Selecting one of the crystals with the rock-salt structure by its mean nearest-neighbour distance

Which of 11 crystals with the rock-salt structure has a mean nearest-neighbour distance of 3.060 Å, within 0.030 Å? To answer this, I calculated the mean nearest-neighbour distance of one candidate after another with PET-OMat-S in UPET.

I used the already known mean atomic masses of the candidates, collected in the following table.

```
candidate  mean atomic mass (u)
BAs                       42.87
CoP                       44.95
YSe                       83.94
TiN                       30.94
LaSe                     108.94
LuTe                     151.28
HoAs                     119.93
CdS                       72.23
ScSe                      61.96
CaSe                      59.52
InSb                     118.29
```

In earlier results for crystals with the rock-salt structure, the ones whose mean atomic mass is higher mostly have a mean nearest-neighbour distance that is larger. This trend, which I apply only within crystals with the rock-salt structure, guided the choice.

For the first candidate, ScSe, the calculation gives 2.741 Å.

Because this is too low, I picked LaSe next, with a higher mean atomic mass (108.94 u). The calculation yields 3.052 Å.

This crystal is therefore the one I was looking for.